We look for the share of Gd replaced by Y at which Gd2CuO4 (I4/mmm) has a net spin moment per atom of 1.8 μB. A deviation of up to 0.1 μB is accepted. Each run is a PBEsol calculation with the unnamed code. Only the settings 0, 25, 50 and 75 % are available for runs.

We start at 75 %. The result is 0.5 μB. The opening run used one end of the settings. Its value is below what we want. Only the settings on one side can help now. With 25 %, the result is 1.5 μB. A straight line through the last two points hits the target near 10 %. Running at 0 %, the closest setting, gives 2.0 μB. The search ends without a match. The target, 1.8 μB, falls between the results for the neighbouring settings 0 % and 25 %. Both miss it by more than the tolerance. 0 % comes closest, at 2.0 μB. Interpolating linearly gives about 10 %.